### Selecting from crystals of the NiAs type by maximum zone-centre phonon frequency without LO shift

We have 11 crystals of the NiAs type and want one with a maximum zone-centre phonon frequency without LO shift of 217.15 cm⁻¹, give or take 9.00 cm⁻¹. The maximum zone-centre phonon frequency without LO shift is obtained from HSE06 calculations in the unnamed plane-wave code, for one candidate after another. We already have the mean atomic mass for all candidates. These values are listed here.

| candidate | mean atomic mass (u) |
|---|---|
| TiSi | 38 |
| NiS | 45 |
| PtSn | 157 |
| TiS | 40 |
| TiSn | 83 |
| NbN | 53 |
| CoS | 45 |
| NbSe | 86 |
| TiGe | 60 |
| NbTe | 110 |
| VS | 42 |

We choose with a rule drawn from earlier results for crystals of the NiAs type: a higher mean atomic mass mostly means a lower maximum zone-centre phonon frequency without LO shift.

We calculate TiSi first and obtain 437.95 cm⁻¹. That is too high, so next we take a crystal with a higher mean atomic mass: NbSe, whose mean atomic mass is 86 u. It gives 244.22 cm⁻¹. The value exceeds the target, so we turn to a crystal with a higher mean atomic mass. For NbTe, at 110 u, the result is 205.83 cm⁻¹. There is no match, then. According to both the search rule and the results in hand, the crystal we want ought to have a mean atomic mass somewhere between 86 u and 110 u. None of the untried candidates lies between those values. Of everything computed, NbTe came closest, at 205.83 cm⁻¹.